**Finding a crystal with a given energy above the bulk among sheets that contain titanium**

Goal: an energy above the bulk of 0.287 J/m² (tolerance 0.010 J/m²) among 11 sheets that contain titanium. Method: PBE+D3(BJ) in VASP, one candidate per run.

I start from the mean nearest-neighbour distance of the candidates, which earlier calculations have already determined. The values are listed below.

```
candidate           form  mean nearest-neighbour distance (Å)
TiIN        single layer                                2.274
TiTaSe2S2   single layer                                2.481
TiBr3       single layer                                2.544
TiWMo2Te8       2 layers                                2.734
HfTiS4      single layer                                2.455
ZrTiTe2Se2      2 layers                                2.653
ZrHf2TiS8       2 layers                                2.493
TiPt2Se4S2  single layer                                2.438
TiPtTe3S        2 layers                                2.546
HfTiTe2Se2      2 layers                                2.659
TiZnCl2O2       3 layers                                2.094
```

Among sheets that contain titanium, earlier results indicate that a larger mean nearest-neighbour distance usually comes with a higher energy above the bulk. This tells me which candidate to try. I started with ZrTiTe2Se2 and obtained 0.548 J/m². To bring the value down, I picked TiZnCl2O2, with a smaller mean nearest-neighbour distance (2.094 Å), and got 0.251 J/m². Since the value falls short of the target, I took TiIN, whose mean nearest-neighbour distance is larger at 2.274 Å. The result was 0.322 J/m². I stopped after three runs without finding the crystal. Given the search rule and my results, its mean nearest-neighbour distance should lie between 2.094 Å and 2.274 Å, and every untried candidate falls outside that range. The best I reached was 0.322 J/m² for TiIN.